At which biaxial strain in the (0001) plane does the density of Si3N4 (P6_3/m) reach 3.31 g/cm³, within 0.01 g/cm³? We answer this with MACE-MPA-0+D3(BJ) calculations in MACE. Only -2.4, -1.2, 0, +1.2 and +2.4 % are available as settings for the runs.

At 0 %, the first calculation yields 3.20 g/cm³.

With the value too low, we turn to -1.2 %, because stretching a crystal usually lowers its density. This run gives 3.25 g/cm³.

From the last two runs, a linear estimate gives about -2.6 %. The nearest setting we can use is -2.4 %, and it gives 3.31 g/cm³.

The result falls within the tolerance, and we stop after three runs.